Among 10 crystals of space group P-6m2, we seek one with an effective electron mass of 0.501 mₑ ± 0.020 mₑ, computing candidates in turn with PBEsol using VASP 6.6.1.

The minimum direct gap of each candidate is known from earlier calculations, as listed below.

| candidate | minimum direct gap (eV) |
|---|---|
| ScAlCu2O4 | 2.12 |
| KSrGeO3F | 2.73 |
| Cd2BrCl3 | 0.98 |
| Mg2ScSe3F | 1.50 |
| HfGaN2F | 1.56 |
| Tl3IBr2 | 1.61 |
| Cs6CuAuO2 | 1.49 |
| Sc2ZnGeO6 | 0.30 |
| NaSrCO3F | 3.56 |
| Sc2AlInO6 | 2.72 |

Guided by earlier results, in which crystals of space group P-6m2 with a larger minimum direct gap mostly show a larger effective electron mass, the search proceeds accordingly.

First, Tl3IBr2 is calculated: 0.221 mₑ.

Since the value lies below the target, we turn to KSrGeO3F, whose minimum direct gap is larger at 2.73 eV. It gives 0.511 mₑ.

This is the crystal sought, found after two runs.